This section describes how I searched 8 crystals of space group C2/m for a density of states near the Fermi level of 0.350 states/eV per atom (within 0.006 states/eV per atom), computing the density of states near the Fermi level for each candidate in turn with SCAN in VASP 6.6.1. Before these calculations, I relaxed all structures with PBE.

The following table lists the mean atomic mass of each candidate, which was known before the search.

| candidate | mean atomic mass (u) |
|---|---|
| Ta4Ge3 | 134.5 |
| S | 32.1 |
| Nb4SiCN2 | 55.0 |
| FeCo2S4 | 43.1 |
| AlBP2 | 24.9 |
| Cu5Pd | 70.7 |
| FeCo2Te4 | 97.7 |
| FeCo2Se4 | 69.9 |

Among crystals of space group C2/m, a higher mean atomic mass has mostly gone with a higher density of states near the Fermi level in earlier results, and I chose candidates accordingly. The density of states near the Fermi level of Nb4SiCN2, the first candidate, is 0.363 states/eV per atom. To bring the result down, I turned to S, which has a lower mean atomic mass of 32.1 u. Its result is 0.349 states/eV per atom. The search therefore ends here, with this crystal as the one sought.